Target: a mean nearest-neighbour distance of 2.45 Å for W2SeS3 (single layer), within 0.01 Å. Setting: biaxial strain in its plane. Method: Stillinger-Weber in LAMMPS. The available settings are limited to 0, +0.75, +1.5 and +3 %.

First up is 0 %, giving 2.41 Å. So far the result is too low, and stretching a crystal usually moves its atoms apart. That points to +1.5 %, and the run there gives 2.43 Å. The last two runs, joined by a straight line, suggest about +3.00 %. At +3 %, the nearest setting on offer, the result is 2.45 Å. That falls within tolerance, which finishes the search in three runs.